## Crystals of four elements: screening for a given minimum direct gap

I looked for a crystal among 13 crystals of four elements with a minimum direct gap of 3.74 eV, give or take 0.10 eV. Each candidate was calculated in turn with optB88-vdW in SIESTA.

For each candidate, the mean nearest-neighbour distance from earlier calculations is as follows.

```
candidate	structure	mean nearest-neighbour distance (Å)
BaCaTi2O6	P4mm	2.08
LuHfAlO5	Amm2	2.00
ZrHfGe2O8	I-4	1.87
ZrHfSn2O6	Pmm2	2.12
KZr2BiO6	P4/mmm	2.23
BaSrP4O12	P2/m	1.83
Sr2HfSnO6	I4/m	2.19
Y2CN2O2	P-3m1	1.82
RbPbI2Br	Pmmm	3.30
Sr2HfSnO6	C2/m	2.17
AlGaIn4N6	P3m1	2.06
Mg3HgSeS3	P3m1	2.51
Mg2ZnCdO4	P4/mmm	2.22
```

The choice follows a trend seen earlier among crystals of four elements, where a larger mean nearest-neighbour distance mostly goes with a smaller minimum direct gap. For AlGaIn4N6, the first one I calculated, the minimum direct gap is 0.15 eV. To bring the value up I chose Y2CN2O2, with a smaller mean nearest-neighbour distance (1.82 Å). It gives 3.99 eV. Linear estimate: mean nearest-neighbour distance of about 1.84 Å. Nearest candidate left: BaSrP4O12 (1.83 Å), result 5.12 eV. The result for BaSrP4O12 moved away from the target, against the rule of thumb, so mean nearest-neighbour distance is not all that counts. I continued the search. To bring the value down I chose LuHfAlO5, with a larger mean nearest-neighbour distance (2.00 Å). It gives 3.60 eV. Below the target, so I went to a smaller mean nearest-neighbour distance. ZrHfGe2O8 (1.87 Å) gives 3.76 eV. This is the crystal I was looking for, so the search ends here.